This part of the work searches over biaxial strain in the (001) plane for AlP (zinc blende) until its bulk modulus matches 98 GPa to within 1 GPa, using PBEsol calculations in Quantum ESPRESSO 7.5. We can carry out the calculations at -4.5, -3, -1.5 and 0 %, and at no other settings.

First up is the run at 0 %, which gives 87 GPa.

A value that is too low from the very end of the range narrows things down to one side. Our next run therefore used -1.5 %, and it returned 92 GPa.

From the last two points, a straight line hits the target at roughly -3.3 %. The closest setting on offer is -3 %, with a result of 98 GPa.

This is close enough to the target of 98 GPa, and we stop after three runs.